### Selecting from crystals that contain indium by effective electron mass

Among 10 crystals that contain indium, one with an effective electron mass of 0.071 mₑ, within 0.010 mₑ, is sought. Candidates are calculated one at a time with PBE+D3(BJ) in CP2K 2026.2. The crystal structures were relaxed beforehand with PBEsol. From earlier calculations, the band gap of every candidate is already known.

```
candidate    structure  band gap (eV)
Ga3InO6             Cm          1.686
Al2GaIn2Sb5         Cm          0.406
Ga3In3AsP5          Cm          0.449
In7AsP6            R3m          0.332
AlIn4AsP4         Imm2          0.788
Ga2InP3             R3          0.963
Al2Ga3InN6          Cm          1.780
ZnAlInO4          Imma          2.179
NaInO2            R-3m          2.095
Zn2Al3InO8        R-3m          2.812
```

For crystals that contain indium, earlier results show that the effective electron mass is mostly larger when the band gap is larger, so the next candidate is chosen with that in mind.

The first candidate is ZnAlInO4, and its effective electron mass comes out as 0.257 mₑ.

Too high, so the search moves to a smaller band gap. Ga3In3AsP5, at 0.449 eV, gives 0.063 mₑ.

The answer is Ga3In3AsP5, with 0.063 mₑ, after two runs.